# Search across crystals of space group R3m that contain nitrogen for a given elastic constant C33

Among 13 crystals of space group R3m that contain nitrogen, we look for one whose elastic constant C33 lies within 10.0 GPa of 217.6 GPa. The calculations use UPET 0.3.1 at the PET-OMat-S level, one candidate at a time.

For reference, the table below lists the formation energy of every candidate, taken from earlier calculations.

| candidate | formation energy (eV/atom) |
|---|---|
| Al4AsP2N | -0.5272 |
| YSc2Al2N5 | -1.5105 |
| ZnCdIN | 0.1870 |
| Al4GaN5 | -1.2557 |
| Hf2Nb2N3 | -1.0977 |
| Al2Ga3P4N | -0.4181 |
| ZrHf3CN3 | -1.6307 |
| In4AsP2N | -0.0329 |
| AlGa4P3N2 | -0.3387 |
| Ge2SnN4 | 0.1141 |
| AlGa4Sb3N2 | 0.1866 |
| CaHfPN | -1.3102 |
| Ga5As4N | -0.1770 |

For crystals of space group R3m that contain nitrogen, earlier calculations indicate that a lower elastic constant C33 mostly accompanies a higher formation energy. The candidates are ranked accordingly.

First, Al4GaN5 is calculated, giving 414.3 GPa. The result lies above the target. We therefore move to a higher formation energy and try AlGa4P3N2 (-0.3387 eV/atom), which gives 220.7 GPa. With this result inside the tolerance, the crystal sought has been found.